**Tuning the strain normal to the plane of RbLaS2 (R-3m) by biaxial strain in the (0001) plane**

At which biaxial strain in the (0001) plane does the strain normal to the plane of RbLaS2 (R-3m) reach 0.63 %, within 0.20 %? WC calculations in SIESTA 5.4.2 are used to find out. Runs are restricted to -2, -1, +1 and +2 %, with no intermediate settings possible.

Starting from −2 % gives 1.56 %.

The current value is too high. It is known that a crystal that is stretched in a plane usually gets thinner across it. Accordingly, +1 % comes next and yields −0.75 %.

A straight line through the two latest results crosses the target at roughly −0.8 %. With −1 % as the nearest available setting, the run gives 0.76 %.

That matches the target of 0.63 % within the tolerance, and the search stops here.